# Worked exercise: searching crystals that contain oxygen for a given volume per atom

There are 14 candidates, all of them crystals that contain oxygen. We want one with a volume per atom of 11.6 Å³, accurate to 0.3 Å³. The calculations use PBE+U, run in VASP.

The table below gives the known mean atomic mass of every candidate.

```
candidate     structure  mean atomic mass (u)
Ba3Gd2WO9          Immm                 70.29
Cr2Co3O8           Cmce                 31.44
Sr2VMoO6           Fmm2                 41.81
Cr2CdO5            Cmcm                 37.05
Cs2BaV4O12       P4/mmm                 42.05
V3Mn2Tl3O14        P31m                 49.99
Cr8Cd3NiO16          Cm                 38.14
NaCoSi2O6          C2/c                 23.41
CsLiVO3            Cmcm                 39.80
LaMn3B4O12          R32                 26.95
Sr4FeMoO8          Cmmm                 45.02
Mn3Pb2O9             Cc                 51.66
NiAgSiO4     P2_12_12_1                 36.95
VMnGeO4      I2_12_12_1                 34.64
```

We can use a trend found in earlier results for crystals that contain oxygen. In these crystals, the volume per atom is mostly larger where the mean atomic mass is higher. That guides our choice.

The first candidate is Sr4FeMoO8. Its volume per atom comes out as 14.3 Å³.

We are above the target. We therefore move to a lower mean atomic mass. The candidate VMnGeO4 has 34.64 u and gives 11.6 Å³.

This is within the tolerance. So this crystal is the one we were looking for.